A density of 6.928 g/cm³, within 0.200 g/cm³, is the target of this search among 10 crystals of two elements. For each candidate, the density is obtained from a separate r2SCAN calculation in the unnamed code.

The candidates are listed below together with their mean atomic mass, which is known beforehand.

```
candidate,structure,mean atomic mass (u)
Ge5Sn3,R3m,90
SiO2,P4_12_12,20
Zr3In,I4/mmm,97
PdSe,P4_2/mmc,93
CaTe,NiAs type,84
Nb3C2,P-3m1,61
InAg,P4/mmm,111
Ta4W,I4/m,182
SrHg,CsCl type,144
LiGa2,fluorite,49
```

Earlier results for crystals of two elements show that those with a higher mean atomic mass mostly have a higher density. This is used to guide the choice of candidates.

The first candidate is Ge5Sn3, for which a density of 5.442 g/cm³ is obtained. The last result falls short of the target. A candidate with a higher mean atomic mass is therefore calculated: InAg (111 u), which yields 9.051 g/cm³. From the last two results, a linear estimate points to a mean atomic mass of roughly 99 u. Among those left, Zr3In is closest with 97 u. It returns 7.157 g/cm³. A linear estimate from the last two results places the target near a mean atomic mass of 95 u. The closest remaining candidate is PdSe, at 93 u, which yields 7.037 g/cm³. The search ends here, since this crystal reaches the target of 6.928 g/cm³ within the tolerance after four runs.